Calculations with LDA (CP2K) are used to find the pressure that brings the density of ZrH2 (I4/mmm) to 6.285 g/cm³, within 0.030 g/cm³. Calculations are available only at the following settings: 0, 5, 10 and 15 GPa.

At 0 GPa, the initial calculation yields 5.924 g/cm³. It is known that pressure raises the density. As the value so far is too low, the search moves to 10 GPa, which gives 6.290 g/cm³. This lies within the tolerance, and the search ends. The interpolated setting for exactly 6.285 g/cm³ is about 9.86 GPa.